I was looking for one among 11 films that contain phosphorus with an electron affinity of 3.7 eV, to within 0.1 eV. Each candidate was calculated in turn in VASP using PBE. I used structures that had been relaxed beforehand with PBEsol. Earlier calculations had given the band gap for every candidate, listed below.

| candidate | crystal structure | film | band gap (eV) |
|---|---|---|---|
| In2SbP(11-20) | R3m | 6.6 Å | 0.3 |
| Cd2PI(11-20) | R3m | 6.5 Å | 1.6 |
| Mg2P2O7(110) | C2/m | 5.0 Å | 4.6 |
| Al3Sb2P(110) | Cmc2_1 | 12.5 Å | 1.2 |
| AlGa2AsP2(010) | Cm | 7.8 Å | 1.2 |
| AlBPN(010) | Cm | 6.1 Å | 1.2 |
| MgZnPI(11-20) | P3m1 | 4.3 Å | 2.3 |
| Bi4PClO4(010) | C2/m | 7.7 Å | 1.0 |
| AlGa2In3As3P3(010) | Cm | 18.3 Å | 0.8 |
| AlP(110) | – | 10 Å, P at the surface | 1.0 |
| CdGeAsP(11-20) | R3m | 8.1 Å | 0.2 |

Among films that contain phosphorus, earlier results showed band gap and electron affinity mostly moving in opposite directions: a larger band gap usually meant a smaller electron affinity. This guided the choice. First I calculated AlGa2AsP2(010). Its electron affinity was 4.2 eV. Too high, so I moved to a larger band gap and tried MgZnPI(11-20), whose band gap is 2.3 eV. The result was 3.3 eV. From a linear estimate based on the last two results, the target corresponded to a band gap of roughly 1.8 eV. The closest remaining candidate was Cd2PI(11-20), at 1.6 eV, which gave 3.7 eV. That was it: Cd2PI(11-20) came out at 3.7 eV, meeting the target of 3.7 eV. The search took three runs.